Finding a target minimum direct gap among crystals of two elements

The task is to find, among 9 crystals of two elements, one with a minimum direct gap of 3.35 eV, to within 0.09 eV. Each candidate is calculated separately with rev-vdW-DF2 in VASP 6.6.1. All structures were first relaxed with PBEsol. Only then were the listed properties calculated, with a different method. For all candidates the mean atomic mass is known beforehand. The table below gives it.

| candidate | structure | mean atomic mass (u) |
|---|---|---|
| Ga2S3 | Cc | 47 |
| ZnSe | wurtzite | 72 |
| ZnS | P6_3mc | 49 |
| Si3Ge | P3m1 | 39 |
| ZnTe | P6_3mc | 96 |
| KH | rock salt | 20 |
| SiO2 | C2/c | 20 |
| ZnS | NiAs type | 49 |
| SiC | P6_3mc | 20 |

To choose among the candidates, we use what earlier results for crystals of two elements show: a higher mean atomic mass mostly comes with a smaller minimum direct gap. For Si3Ge, the first candidate, the calculated minimum direct gap is 0.70 eV. Because this is too low, we try KH, which has a lower mean atomic mass (20 u), and obtain 3.40 eV. This is close enough to 3.35 eV, so this crystal is the answer to the search.